# Setting the biaxial strain in the (010) plane to hit a target band gap for La2TiO5 (Pnma)

The band gap of La2TiO5 (Pnma) should come to 6.32 eV, within 0.01 eV. I searched for the biaxial strain in the (010) plane that does this, using r2SCAN0 in VASP. All crystal structures come from an earlier relaxation with r2SCAN. Keep in mind that the settings are limited to -2, -1, 0, +1 and +2 %.

The starting point was 0 %, which gave 6.24 eV.

That is too low. One run doesn't tell which way to go, so I ran a second one at -2 %. It gave 6.32 eV. This lies within the tolerance of the target. The search took two runs.